Among 13 crystals that contain barium, the task is to find one with a Debye temperature of 216.9 K, within 6.0 K. The Debye temperature is calculated with CHGNet 0.3.0 in the chgnet package, one candidate at a time.

The table below lists the mean nearest-neighbour distance of every candidate, taken from earlier calculations.

\begin{tabular}{lr}
\hline
candidate & mean nearest-neighbour distance (Å) \\
\hline
BaCoCO2 (P4/mmm) & 2.14 \\
Ba2SnO4 (I4/mmm) & 2.26 \\
Ba2ZrO4 (I4/mmm) & 2.28 \\
Ba2VFeO6 (P4/mmm) & 2.12 \\
Ba2HfO4 (I4/mmm) & 2.27 \\
Ba2NbFeO6 (Amm2) & 2.16 \\
BaCaMn2O6 (P4/mmm) & 2.11 \\
Ba2VNiO6 (P4/mmm) & 2.10 \\
BaNbO3 (cubic perovskite) & 2.25 \\
BaRuO3 (cubic perovskite) & 2.20 \\
Ba2Fe2Se2OF2 (I4/mmm) & 2.51 \\
Ba2TiO4 (I4/mmm) & 2.24 \\
BaIrO3 (cubic perovskite) & 2.21 \\
\hline
\end{tabular}

For crystals that contain barium, earlier results indicate that the Debye temperature is mostly lower where the mean nearest-neighbour distance is larger. The choice of candidates follows this trend. Starting with Ba2NbFeO6, the calculated Debye temperature is 413.5 K. The result is above the target. We therefore move to a crystal with a larger mean nearest-neighbour distance, namely Ba2Fe2Se2OF2 (2.51 Å), which gives 217.2 K. The result lies within the tolerance, which makes this the crystal the search set out to find.